The question is which of 8 films with (10-10) faces has an electron affinity equal to 3.91 eV to within 0.09 eV. Candidates are calculated one after another with revTPSS, using VASP 6.6.1. The crystal structures were relaxed beforehand with PBEsol. Values of band gap for all candidates are available from earlier calculations and are given in the table.

| candidate | crystal structure | film | band gap (eV) |
|---|---|---|---|
| Cd3Te2Se(10-10) | – | 12 Å, Se at the surface | 1.4 |
| HgS(10-10) | P6_3mc | 3.6 Å | 1.0 |
| GeC(10-10) | wurtzite | 14.0 Å, H-capped | 2.4 |
| BeO(10-10) | wurtzite | 9.3 Å | 5.9 |
| Cd3Te2S(10-10) | – | 12 Å, S at the surface | 1.3 |
| ZnBe3Cd2Te3Se3(10-10) | P31m | 18.3 Å | 1.8 |
| AlN(10-10) | wurtzite | 13.5 Å | 2.9 |
| CdS(10-10) | wurtzite | 14.3 Å | 1.6 |

Among films with (10-10) faces, a larger band gap has mostly gone with a smaller electron affinity in earlier results. The next candidate is chosen on this basis. Candidate 1: CdS(10-10). Calculated electron affinity: 4.36 eV. The value is too high. GeC(10-10), with its larger band gap of 2.4 eV, is calculated next and yields 1.95 eV. From a linear estimate, the target corresponds to a band gap near 1.7 eV. ZnBe3Cd2Te3Se3(10-10), with 1.8 eV, is the nearest remaining choice and gives 3.59 eV. Outcome: no match. Expected range of band gap, derived from the results so far and the search rule: 1.6 eV to 1.8 eV. Untried candidates within this range: none. Closest computed value: 3.59 eV, for ZnBe3Cd2Te3Se3(10-10). Runs performed: three runs.